Selecting one of the crystals of three elements by its shear modulus

Which of 8 crystals of three elements has a shear modulus of 92.8 GPa, within 2.0 GPa? The shear modulus is calculated for one candidate at a time with revPBE+D3(BJ) in SIESTA 5.4.2.

For each candidate, the table lists the mean nearest-neighbour distance obtained in earlier calculations.

| candidate | structure | mean nearest-neighbour distance (Å) |
|---|---|---|
| ZnSiN2 | R3m | 1.7783 |
| Cd3Se2S | I-4m2 | 2.6015 |
| In2AsP | P-4m2 | 2.5847 |
| ZnSnN2 | P3m1 | 2.0524 |
| MgSnN2 | R3m | 2.0595 |
| In2SeS | P-3m1 | 2.6156 |
| Rb2ICl | P4/mmm | 3.5750 |
| In4As3P | P-43m | 2.6005 |

The choice of candidates is guided by a trend seen in earlier results for crystals of three elements: where the mean nearest-neighbour distance is larger, the shear modulus is mostly lower.

The first candidate is Cd3Se2S, with a shear modulus of 11.9 GPa.

Because the last result falls short of the target, ZnSnN2 is taken next for its smaller mean nearest-neighbour distance of 2.0524 Å. Its result is 49.5 GPa.

The value is too low, so the search turns to a smaller mean nearest-neighbour distance: ZnSiN2, at 1.7783 Å, gives 93.0 GPa.

The deviation is within the tolerance. The crystal sought has therefore been found after three runs.